We sought the strain along [11-20] under uniaxial stress at which ZnO (wurtzite) had a transverse strain of -1.0 %, within 0.1 %, and answered the question with Tersoff in LAMMPS. No settings other than -2, -1, +1 and +2 % could be used for the runs.

At -2 %, the first calculation yielded 0.6 %.

Because a crystal that is stretched in one direction usually shrinks across it, and the value up to this point was too high, +1 % was taken as the next setting. It yielded -0.4 %.

A straight line through the two most recent runs met the target at roughly +2.8 %. Since +2 % was the nearest available setting, it was taken next. It gave -1.0 %.

Since the value was within the tolerance, the search concluded, having required three runs in all.